At which pressure does the band gap of BaS (rock salt) reach 2.232 eV, within 0.009 eV? PBE calculations in VASP answer this. Only 0, 2, 4 and 6 GPa are available as settings for the runs.

The first run, at 6 GPa, gives 2.043 eV. We start at the end of the available settings, and the value comes out too low. The remaining settings all lie on one side, so we take 4 GPa next and find 2.105 eV. Through the last two results, a straight line hits the target near -0.1 GPa. At 0 GPa, the nearest setting we can use, we get 2.233 eV. This matches the target 2.232 eV within the tolerance, so no further run is needed. The search uses three runs.